### Searching crystals that contain germanium for a wanted bulk modulus

Our task is to find, among 14 crystals that contain germanium, a crystal whose bulk modulus is 59 GPa, within 5 GPa. We use PET-MAD-S 1.6 in UPET 0.3.1 and calculate one candidate after another. From earlier calculations we already know the volume per atom of each candidate. Here they are:

```
candidate      structure  volume per atom (Å³)
ZnCu2GeSe4           I-4                 21.84
PtGe4             P4/nbm                 17.89
Ge4Sn4Te7Se           Cm                 30.45
Ge2Pb9C             P3m1                 34.36
W3Si4Ge2            C2/m                 13.91
Mg2SiGeN4             Pc                 11.18
Si3Ge4Pb              Pm                 23.85
Sr2Au3PdGe4         C222                 20.95
Si14GeSn           P-42m                 21.11
Nb2GeSe             Imm2                 17.66
ZrTi3Si3Ge            Pm                 15.86
SiGe         zinc blende                 21.41
Ge5Pb3              P3m1                 28.86
SiGe3Sn2            P3m1                 26.38
```

We can use a trend seen in earlier results for crystals that contain germanium. Those with a larger volume per atom mostly have a lower bulk modulus, which tells us where to look.

1. We begin with SiGe, and the result is 78 GPa.
2. That is too high, so next we try a crystal with a larger volume per atom: Si3Ge4Pb, whose volume per atom is 23.85 Å³. It gives 65 GPa.
3. The linear estimate from the last two results is a volume per atom of about 24.98 Å³. Among those left, SiGe3Sn2 is nearest at 26.38 Å³, and its result is 56 GPa.

This crystal meets the target of 59 GPa, so no more candidates need to be checked. In total the search took three runs.